**On the choice of biaxial strain in the (110) plane for a specified in-plane stress in BaSrHf2O6 (P4/mmm)**

We determine the biaxial strain in the (110) plane for which the in-plane stress of BaSrHf2O6 (P4/mmm) comes to 7.359 GPa, within 0.900 GPa, by a sequence of calculations with PBEsol in VASP. At settings other than -3, -1.5, +1.5 and +3 %, no runs could be done.

The first run, at +1.5 %, gives 4.854 GPa. It is known that more stretching needs more tensile stress. With the current value too low, the search therefore moves to +3 %, where the result is 9.110 GPa. The settings +1.5 % and +3 % are adjacent, and the target of 7.359 GPa lies between their results, but neither result falls within the tolerance. The closer of the two is +3 %, with 9.110 GPa. Linear interpolation between them reaches the target at about +2.4 %.